At which share of Se replaced by S does the mean nearest-neighbour distance of GaSe (single layer) reach 2.3545 Å, within 0.0060 Å? Calculations with PBE in VASP can answer this. Runs were possible at a fixed set of settings only. These were 0, 25, 50, 75 and 100 %.

At 50 %, the calculation gives 2.3947 Å. The result is above the target. We need a second point to learn the direction. At 0 %, we get 2.4823 Å. A linear estimate from the last two results points to about 73 %. We run the closest setting, 75 %, and get 2.3770 Å. A straight line through the last two runs hits the target at about 91 %. The nearest available setting is 100 %. It gives 2.3575 Å. The value is within the tolerance. No further runs are needed.